Selecting from crystals of space group R3m a crystal with a wanted longitudinal speed of sound

Which of these 16 crystals of space group R3m reaches a longitudinal speed of sound of 10.8 km/s, within 0.3 km/s? Candidates are calculated singly with SevenNet-0 in SevenNet.

Known beforehand is the mean atomic mass of every candidate:

| candidate | mean atomic mass (u) |
|---|---|
| Ge9Sn | 77 |
| AlB4As4N | 38 |
| Ga7As2P5 | 57 |
| ZnCdO2 | 52 |
| Cu3AgPt | 99 |
| B2PN | 17 |
| HgSnCO | 87 |
| GaIn3Sb2P2 | 90 |
| Co3Ni3Ir | 78 |
| HfTiC | 79 |
| Sr2ClF3 | 45 |
| MgZnCd2Se4 | 79 |
| Mg2ZnCd2Te5 | 98 |
| Si7GeC8 | 23 |
| LiMg2Cd3O8 | 37 |
| MgAl3GaCdO8 | 30 |

For crystals of space group R3m, earlier results show that those with a higher mean atomic mass mostly have a lower longitudinal speed of sound, so the choice follows mean atomic mass.

First, Ge9Sn. Its longitudinal speed of sound comes out as 3.3 km/s.

Since the value is too low, B2PN follows, its mean atomic mass being lower at 17 u. It yields 10.6 km/s.

This is the crystal sought, found after two runs.